Using HSE06@PBE in GPAW, we calculate the ionisation energy of 14 films with (11-20) faces one after the other until one reaches 5.44 eV within 0.08 eV. We take the crystal structures from relaxations carried out beforehand with PBEsol. Earlier calculations give the band gap of each candidate, as the following table lists.

| candidate | crystal structure | film | band gap (eV) |
|---|---|---|---|
| Ga2AsP(11-20) | P3m1 | 3.9 Å | 2.578 |
| ZnS(11-20) | P6_3mc | 5.7 Å | 3.883 |
| Mg2SeS(11-20) | R-3m | 3.8 Å | 2.829 |
| Al2GaAs3(11-20) | P3m1 | 10.0 Å | 1.364 |
| LaAgF4(11-20) | R-3m | 4.1 Å | 5.462 |
| Zn4TeSe2S(11-20) | P3m1 | 8.0 Å | 2.854 |
| NaBiSe2(11-20) | R3m | 9.8 Å | 2.048 |
| Si2Sn(11-20) | P3m1 | 4.1 Å, H-capped | 2.679 |
| In2AsP(11-20) | R3m | 4.2 Å | 2.236 |
| Ca2NCl(11-20) | R-3m | 9.0 Å | 1.997 |
| Pb2TeS(11-20) | P3m1 | 4.3 Å | 1.630 |
| InAlN2(11-20) | P3m1 | 9.9 Å | 2.067 |
| GaAlP2(11-20) | R3m | 5.8 Å | 1.111 |
| YAlO3(11-20) | P3m1 | 6.6 Å | 5.156 |

Among films with (11-20) faces, a larger band gap mostly goes with a higher ionisation energy, as earlier results show. The search uses this relation to choose its candidates. We take ZnS(11-20) first and obtain an ionisation energy of 6.98 eV. Since the result exceeds the target, the next candidate has a smaller band gap. We take Ca2NCl(11-20) (1.997 eV) and find 3.56 eV. The last two results, joined by a straight line, point to a band gap of about 3.034 eV. Of the candidates left, Zn4TeSe2S(11-20) (2.854 eV) comes closest, and its calculation returns 6.08 eV. A straight line through the last two results puts the target at a band gap of about 2.636 eV. Among the remaining candidates, Si2Sn(11-20) comes nearest (2.679 eV), and it gives 5.40 eV. With this crystal the search reaches its goal. It takes four runs in all.